This section asks which biaxial strain in the (0001) plane gives MgCo6Si4Ge2 (P3m1) a density of 6.60 g/cm³, within 0.02 g/cm³. Each run is a PBEsol calculation in the unnamed code. The calculations are limited to a fixed set of settings, namely -2, -1, 0, +1 and +2 %.

At 0 %, the starting point, the result is 6.81 g/cm³. It is well established that stretching a crystal usually lowers its density. With the current value too high, the sensible next choice is +1 %, and it yields 6.70 g/cm³.

A linear estimate from the last two results puts the target near +1.9 %. We therefore run at +2 %, the closest available setting, and obtain 6.59 g/cm³. The result falls within the tolerance, which completes the search in three runs.